A target density among crystals of space group R32 that contain oxygen

Which of 9 crystals of space group R32 that contain oxygen has a density of 7.2 g/cm³, within 0.1 g/cm³? We calculate the density for one candidate at a time with r2SCAN+D3(BJ)-ATM in the unnamed plane-wave code. We already have the mean atomic mass for all candidates. The table lists it.

```
candidate	mean atomic mass (u)
BaTiAl2O6	33.52
BaHfAl2O6	46.58
BaZrAl2O6	37.85
LaLuGa2O6	54.93
LaAl2BiO6	49.78
GaInO3	46.51
GaIn3O6	51.02
LaLuAl2O6	46.38
LaScAl2O6	33.38
```

Earlier results on crystals of space group R32 that contain oxygen show mean atomic mass and density rising together in most cases. So a higher mean atomic mass points to a higher density.

The first candidate is LaScAl2O6. Its density comes out as 5.4 g/cm³. This lies below the target. We move to a higher mean atomic mass and pick BaHfAl2O6 (46.58 u). It gives 7.2 g/cm³. So BaHfAl2O6 is the answer, with 7.2 g/cm³. In total, two runs were needed.